Our target is an ionisation energy of 4.484 eV, with a tolerance of 0.050 eV, somewhere among 9 films that contain tin. We calculate the candidates one by one with PBEsol in GPAW.

We start from the band gap of the candidates, taken from earlier calculations and collected in the table below.

| candidate | crystal structure | film | band gap (eV) |
|---|---|---|---|
| SnPbTeS(11-20) | R3m | 6.5 Å | 0.337 |
| CdSnP2(11-20) | R3m | 8.3 Å | 0.558 |
| Ge2SnSe3(11-20) | P3m1 | 8.0 Å | 0.660 |
| HgSnN2(11-20) | P3m1 | 5.3 Å | 0.280 |
| HfSnS4(100) | P2_1 | 6.2 Å | 1.482 |
| Si2Sn(010) | Imm2 | 18.4 Å, H-capped | 0.415 |
| Si3GeSn2(100) | Imm2 | 6.1 Å, H-capped | 1.025 |
| Na2CdSnTe4(100) | I-42m | 8.2 Å | 1.078 |
| Si2GeSnC2(010) | Cm | 3.4 Å | 1.300 |

Among films that contain tin, a larger band gap has mostly gone with a higher ionisation energy in earlier results, and the search uses this to choose the next candidate. We start with Na2CdSnTe4(100), which gives 5.570 eV. The result is above the target. We move to a crystal with a smaller band gap, Si2Sn(010) at 0.415 eV, and obtain 4.382 eV. From a straight line through the last two points, the target should lie near a band gap of 0.472 eV. Among the remaining candidates, CdSnP2(11-20) (0.558 eV) is closest, and it yields 5.143 eV. For a target of 4.484 eV, the results so far and the search rule place the required band gap between 0.415 eV and 0.558 eV. None of the candidates not yet tried has a band gap in that window, so the search ends without a match after three runs. The best result was 4.382 eV, found for Si2Sn(010).